The aim is to find, among 13 crystals of space group P-6m2, a crystal whose effective electron mass is 0.388 mₑ to within 0.030 mₑ. Each candidate is calculated in turn with LDA using GPAW.

The candidates and their minimum direct gaps, as obtained in earlier calculations, are as follows:

\begin{tabular}{lr}
\hline
candidate & minimum direct gap (eV) \\
\hline
AlGaIn2O6 & 2.24 \\
Sc5GaN6 & 1.50 \\
CsBa2PI2 & 1.17 \\
WMoO4 & 1.32 \\
GaBP2 & 0.84 \\
La2LuScO6 & 3.36 \\
AlGaIn2S6 & 0.37 \\
SiSnC2 & 0.72 \\
SrLiAs & 0.82 \\
WMoTe4 & 1.02 \\
LuY2ScO6 & 3.20 \\
WMoSe4 & 1.39 \\
GaBAsN & 0.77 \\
\hline
\end{tabular}

Since earlier results for crystals of space group P-6m2 show that a larger minimum direct gap mostly comes with a larger effective electron mass, that relation is used to decide which candidate to try. First up is LuY2ScO6, with a result of 0.904 mₑ. Being too high, this calls for a candidate with a minimum direct gap that is smaller. Sc5GaN6, at 1.50 eV, gives 0.485 mₑ. Drawing a straight line through the two most recent results suggests a minimum direct gap near 1.11 eV, so the next candidate is CsBa2PI2, with 1.17 eV, which yields 0.367 mₑ. This crystal fits the requirement, so no further candidates need to be checked.